For BaTe (rock salt) we seek the biaxial strain in the (001) plane that brings its band gap to 1.390 eV, allowing a tolerance of 0.010 eV. The calculations are run with revPBE in PySCF. It should be borne in mind that the atomic positions and cell shapes come from a prior relaxation with PBEsol. The calculations can be carried out only at the following settings: -2, -1, 0, +1 and +2 %.

A first calculation at 0 % yields 1.429 eV.

The value is above the target. One run alone does not show the direction to move in, so we try -1 % next and obtain 1.368 eV. The target of 1.390 eV lies between the results for -1 % and 0 %, which are neighbouring settings, but neither result is within the tolerance. The closer of the two is -1 %, with 1.368 eV. A straight line between the two results reaches the target at about -0.6 %.